We seek the biaxial strain in the (0001) plane at which Ti2AlN (P6_3/mmc) has a mean nearest-neighbour distance of 2.2684 Å, within 0.0005 Å. The calculations use PBE in VASP. The search is limited to the settings -0.5, 0, +0.5 and +1 %.

A run at 0 % comes first. It returns 2.2718 Å.

The value so far is too high. We know that stretching a crystal usually moves its atoms apart. The next setting is therefore -0.5 %. It gives 2.2683 Å.

The result is close enough to 2.2684 Å. No further run is needed.

For exactly 2.2684 Å, interpolation gives a setting of about -0.486 %.